How the mean nearest-neighbour distance of GaN (wurtzite) responds to biaxial strain in the (11-20) plane

The target is a mean nearest-neighbour distance of 1.937 Å for GaN (wurtzite), with a tolerance of 0.001 Å. The setting varied is the biaxial strain in the (11-20) plane. Each run uses LDA in VASP. Runs were possible only at the settings 0, +1.2, +2.4 and +3.6 %.

The starting point is 0 %. It gives 1.930 Å. The value obtained so far is too low. Since stretching a crystal usually moves its atoms apart, the search moves to +1.2 %. This run gives 1.937 Å. This value meets the target of 1.937 Å within the tolerance. The search is complete.